# A screen of crystals of three elements by minimum direct gap

The target is a minimum direct gap of 1.990 eV, within 0.200 eV. There are 12 crystals of three elements to choose from. Candidates are calculated one by one, using revPBE+D3(BJ) in SIESTA. The structures came from an earlier relaxation. That relaxation used PBEsol.

Each candidate comes with a known mean atomic mass. The values are listed here.

| candidate | structure | mean atomic mass (u) |
|---|---|---|
| Ge3CO8 | Cmmm | 30 |
| SnSeS | Imma | 77 |
| MgGeN2 | P3m1 | 31 |
| GaAlAs2 | Cm | 62 |
| Si3SnC4 | Amm2 | 31 |
| Si3GeC4 | Amm2 | 26 |
| MgGeO3 | C2/m | 29 |
| Si2GeO6 | C222 | 25 |
| Li2Zn3Te4 | P-43m | 80 |
| Si3CO8 | Cmmm | 19 |
| In5SbP4 | I-4m2 | 82 |
| SiGeO4 | P2_1 | 27 |

For crystals of three elements, earlier results link two properties. When the mean atomic mass is higher, the minimum direct gap is mostly smaller. The search follows this trend.

The search begins with SnSeS. The minimum direct gap is 0.495 eV. Too low. The next candidate needs a lower mean atomic mass. That is GaAlAs2, at 62 u. Its result is 1.353 eV. The value is too low. The next crystal, MgGeN2, has a lower mean atomic mass: 31 u. It gives 0.246 eV. MgGeN2 shows the limits of the guide. Its result is further from the target. The mean atomic mass does not explain everything. The search goes on. To bring the value up to the target, we chose a crystal with a lower mean atomic mass, namely Si3CO8 at 19 u. The result is 2.068 eV. This crystal meets the target of 1.990 eV. The search is complete.